# Finding a target band gap among crystals that contain calcium

Among 10 crystals that contain calcium, we look for one whose band gap equals 0.461 eV within 0.100 eV. GPAW calculates the band gap at the LDA level for one candidate at a time. Before these runs, r2SCAN relaxes each crystal structure.

We have the mean atomic mass for all candidates in advance, as listed here.

```
candidate    structure  mean atomic mass (u)
CaC2              R-3m                    21
CaMgC4            Cmmm                    19
Ca2Au2Pb        P4/mbm                   136
Ca4Cl5F3            Pm                    33
CaZnO2        I4_1/amd                    34
Ca2ScNbO6       P4/mmm                    31
Ca2Mg4Bi3As       P3m1                    88
BaCaHf2O6         Pmm2                    63
Ba3Ca         P6_3/mmc                   113
BaCaPd4P4       I4/mmm                    73
```

Earlier results for crystals that contain calcium show that a higher mean atomic mass mostly goes with a smaller band gap. This guides the choice of the next candidate. The first candidate is Ba3Ca, with a band gap of 0.000 eV. Too low. The next choice is Ca2Mg4Bi3As, with a lower mean atomic mass of 88 u, and it returns 0.416 eV. That value meets the target, which identifies this crystal and ends the search.